# Finding the pressure that gives Ta2Nb3N5 (C2/m) the change in volume per atom we want

We now use the unnamed code and PBEsol to find out at what pressure the change in volume per atom of Ta2Nb3N5 (C2/m) comes to −1.73 %, allowing a tolerance of 0.20 %. We are limited to a fixed set of settings here, namely 4, 8, 12 and 16 GPa, so no other values can be chosen.

We begin at 16 GPa, which gives −4.29 %. Our first run sat at one end of the range of settings, and the value it gave was too low. The only way forward is towards the other end, so we try 8 GPa next and obtain −2.27 %. Using a linear estimate based on the last two runs, the target should lie at about 5.9 GPa. We try 4 GPa, the nearest available setting, which gives −1.17 %. So no available setting is close enough. The target of −1.73 % lies between the results of the neighbouring settings 4 GPa and 8 GPa, both outside the tolerance. We report 8 GPa as the closest, with −2.27 %, and note that a straight line between the two results reaches the target at about 6.0 GPa.